This search looks for the strain along [100] under uniaxial stress at which the transverse strain of CaCu2O3 (Pmmn) comes to 0.779 %, within 0.090 %. Each run uses HISS in the unnamed plane-wave code. Only the values -3, -1.5, +1.5 and +3 % can be sampled in the calculations.

At +1.5 %, the first run gives −0.501 %. The value so far is too low. We know that a crystal that is stretched in one direction usually shrinks across it. The next run therefore used −3 %. It gave 0.981 %.

A setting between −3 % and +1.5 % is next, since the target lies between their results. At −1.5 %, the value is 0.512 %. None of the available settings fits. The target of 0.779 % lies between the results of the neighbouring settings −3 % and −1.5 %. Neither is close enough. The best is −3 %, which gives 0.981 %. By a straight line, the target would be reached at about −2.4 %.